**The pressure needed for a target mean nearest-neighbour distance in AlGaSbAs (P3m1)**

Goal: find the pressure that brings the mean nearest-neighbour distance of AlGaSbAs (P3m1) to 2.478 Å, give or take 0.002 Å. Method: PBEsol, code: VASP. The setup allows runs at 0, 1, 2 and 4 GPa and at nothing in between.

At 1 GPa the result is 2.511 Å. The current result is too high. It helps to recall that pressure usually brings the atoms closer together. Following that, we moved to 4 GPa, with a result of 2.478 Å. This is within the tolerance, and the search is complete after two runs.